### Searching crystals that contain oxygen for a target band gap

This section searches 11 crystals that contain oxygen for a band gap of 3.110 eV, with a tolerance of 0.200 eV. Each candidate is calculated in turn with r2SCAN using VASP 6.6.1.

The table below lists the mean nearest-neighbour distance of every candidate, taken from earlier calculations.

| candidate | structure | mean nearest-neighbour distance (Å) |
|---|---|---|
| TiWO4 | Pc | 2.0017 |
| Zr5Sn3O | P6_3/mcm | 2.6988 |
| In3WMo2O12 | C2/m | 1.9814 |
| CaHfMoO6 | P312 | 1.9897 |
| Sr2CuCl2O2 | I4/mmm | 2.4183 |
| Nb2GaInO8 | P2 | 1.9354 |
| Mg2P2O7 | C2/m | 1.6187 |
| La2ScInO6 | R3 | 2.1592 |
| AlO | I4/mmm | 1.9159 |
| Sr2VInO6 | P4/mmm | 2.0997 |
| Hf3TiO8 | Pmmm | 2.1323 |

Among crystals that contain oxygen, a larger mean nearest-neighbour distance mostly goes with a smaller value of band gap, according to earlier results. The search makes use of this.

The first candidate is In3WMo2O12, with a band gap of 0.356 eV. Because the result is too low, Mg2P2O7 is calculated next. Its mean nearest-neighbour distance of 1.6187 Å is smaller, and it yields 6.382 eV. A straight line through the last two results places the target at a mean nearest-neighbour distance of about 1.8156 Å. Of the remaining candidates, AlO comes closest with 1.9159 Å, and it gives 2.998 eV. This crystal matches the target 3.110 eV, so the search stops here after three runs.